At which shear strain between [100] and [001] does Si3C (P-4m2) attain a mean nearest-neighbour distance of 2.0487 Å, to within 0.0010 Å? This was determined from PBE calculations performed with GPAW. Calculations are available only at the following settings: 0, +2.25, +4.5 and +6.75 %.

The search started at +4.5 % with a result of 2.0557 Å. This is too high, and since the direction of change is not yet known, a second run was made at +2.25 %. It gives 2.0631 Å. The straight line through the last two points meets the target at roughly +6.6 %. We therefore ran +6.75 %, the nearest available setting, and obtained 2.0487 Å. This lies within the tolerance of the target value, and the search therefore stops here.

For reference, all calculations are collected below in the sequence in which they were carried out.

```
strain (%),mean nearest-neighbour distance (Å)
4.5,2.0557
2.25,2.0631
6.75,2.0487
```